The question here is at which pressure the lattice parameter a of Au5HCl4 (I4/mmm) reaches 10.52 Å, within 0.05 Å. We answer it with rVV10 calculations in the unnamed plane-wave code. The available settings are limited to 0, 1.5, 3 and 4.5 GPa.

The first run, at 4.5 GPa, gives 10.00 Å. Our current value is too low, and pressure usually shortens the lattice parameters. The search therefore moves to 3 GPa, which gives 10.23 Å. A linear estimate from the last two runs points to about 1.1 GPa. The nearest setting we can use is 1.5 GPa, and it gives 10.52 Å. That is within the tolerance, so the search ends here.